## Screening crystals of three elements for a target transverse speed of sound

Using PET-OMat-S in UPET, we calculate the transverse speed of sound of 11 crystals of three elements in sequence until one reaches 3.1 km/s within 0.1 km/s.

Below, each candidate is given with its volume per atom from prior calculations.

```
candidate         structure  volume per atom (Å³)
Sc2AlN3              I4/mmm                  10.7
BaMoS3             P6_3/mmc                  23.3
NiPtAs4              P2_1/c                  17.4
Ta8NiPt3               P422                  17.2
Li6ScPb                R-3m                  19.8
TaMoN2                P-6m2                  10.5
In5SbAs4              I-4m2                  31.0
BaTaO3     cubic perovskite                  14.1
WMo7N8                 C2/m                  10.1
TiCo2Si2             I4/mmm                  12.9
Co2AsP                P-6m2                  12.9
```

For crystals of three elements, a lower transverse speed of sound has mostly been found together with a larger volume per atom, and the selection relies on this.

For WMo7N8, the first candidate, the transverse speed of sound comes out as 4.5 km/s. This is too high, so a crystal with a larger volume per atom follows: Ta8NiPt3, with 17.2 Å³. It gives 2.3 km/s. From a straight line through the latest two points, the target corresponds to a volume per atom of about 14.6 Å³. We calculate BaTaO3 (14.1 Å³), the closest match, and obtain 3.1 km/s. With the target of 3.1 km/s met, this crystal is the one sought, found after three runs.